**Finding the biaxial strain in the (11-20) plane that gives GaN (wurtzite) a chosen density**

Goal: a density of 5.67 g/cm³ for GaN (wurtzite), within 0.03 g/cm³, by choosing the biaxial strain in the (11-20) plane. Method: PBE, run in VASP. Only the settings -3, -1.5, 0, +1.5 and +3 % are open to us.

We begin at 0 %. The result is 5.91 g/cm³. So far the value is too high. We know that stretching a crystal usually lowers its density. The search therefore moves to +1.5 %. The result is 5.78 g/cm³. The last two runs define a straight line. That line hits the target at roughly +2.8 %. The run at +3 %, the nearest setting, gives 5.65 g/cm³. That result is close enough to the target of 5.67 g/cm³. The search stops here.